**Screening films that contain oxygen for a target electron affinity**

Sought among 11 films that contain oxygen: an electron affinity of 3.946 eV, within 0.100 eV. Candidates are calculated one at a time with PBE in the unnamed code. The band gap of the candidates, from earlier calculations:

\begin{tabular}{lrrr}
\hline
candidate & crystal structure & film & band gap (eV) \\
\hline
Ga2Ag2S3O(110) & – & 8 Å, O at the surface & 1.1 \\
MgSnO3(11-20) & R-3 & 8.0 Å & 1.3 \\
Ca2PbO4(010) & Pbam & 9.9 Å & 1.6 \\
HfGeO4(001) & I4\_1/a & 8.0 Å & 3.5 \\
Al2O3(100) & Pbcn & 10.6 Å & 3.9 \\
ZrO2(010) & Pca2\_1 & 5.1 Å & 3.3 \\
AgReO4(001) & I4\_1/a & 8.7 Å & 2.4 \\
ZnSnO3(001) & C2/m & 7.6 Å & 1.7 \\
ScPO4(100) & I-4 & 14.3 Å & 2.7 \\
ZnHgO2(11-20) & P3m1 & 5.1 Å & 1.5 \\
LaClO(100) & P4/nmm & 4.1 Å & 4.6 \\
\hline
\end{tabular}

Earlier results for films that contain oxygen show that a larger band gap mostly goes with a smaller electron affinity. This guides the choice of candidates. Candidate 1 is MgSnO3(11-20), with an electron affinity of 5.407 eV. The result is too high, which points to a larger band gap. The next candidate is therefore ScPO4(100), with a band gap of 2.7 eV, and it gives 4.084 eV. Above the target, so a larger band gap is tried next. ZrO2(010), at 3.3 eV, gives 3.935 eV. Match found after three runs: this crystal meets 3.946 eV within tolerance.